The aim was a minimum direct gap of 2.210 eV for Zn5Se2S3 (Cm), within 0.009 eV, by adjusting the strain along [001] under uniaxial stress. All runs were r2SCAN calculations in VASP. Bear in mind that the only settings available for runs are 0, +1, +2 and +3 %.

A first calculation at 0 % came out at 2.260 eV.

The first run used a setting at one end of the range, and its result was too high. That leaves only the settings on one side, so I tried +1 % next, which gave 2.205 eV.

That falls within the tolerance, so no further runs were needed.